## Finding the pressure at which V2CuAuSe4 (P-6m2) reaches a target volume per atom

For V2CuAuSe4 (P-6m2), we look for the pressure that brings the volume per atom to 16.70 Å³, within 0.20 Å³. The runs are done with SevenNet-l3i5 in SevenNet 0.13.0. Runs can only be done at 0, 5, 10 and 15 GPa. Nothing in between is available.

The first run, at 15 GPa, gives 16.07 Å³. The value so far is too low. Since pressure lowers the volume per atom, the next run moves to 10 GPa, which gives 16.73 Å³. This meets the tolerance, which ends the search after two runs. An exact value of 16.70 Å³ would lie at about 10.23 GPa, by interpolation between runs.